## Which share of B replaced by Al gives BP (zinc blende) the required mean nearest-neighbour distance

We search for the share of B replaced by Al that brings the mean nearest-neighbour distance of BP (zinc blende) to 2.04 Å within 0.02 Å, using PBEsol in GPAW. We can run calculations only at 0, 25, 50, 75 and 100 %.

A first calculation at 75 % returns 2.16 Å. With the value too high and only one run done, we test 50 % to find the direction. It returns 2.11 Å. The straight line through the two latest runs hits the target at about 15 %. We take 25 %, the nearest setting, and obtain 2.05 Å. The result lies within the tolerance, which ends the search after three runs.